The task: find the strain along [010] under uniaxial stress at which MgZn2O3 (Cmc2_1) has a transverse strain of 0.38 %, within 0.07 %. We use rigid-ion Morse in LAMMPS for each run. Keep the available settings in mind. They are -1.6, -0.8, +0.8 and +1.6 %, and nothing in between.

We start at +1.6 %. The result is −0.69 %.

The last value was too low. Since a crystal that is stretched in one direction usually shrinks across it, the right move is toward +0.8 %. The result there is −0.35 %.

A straight line through the last two runs reaches the target at about −0.92 %. The nearest available setting is −0.8 %. It gives 0.33 %.

Good, that is within the tolerance. No more runs are needed.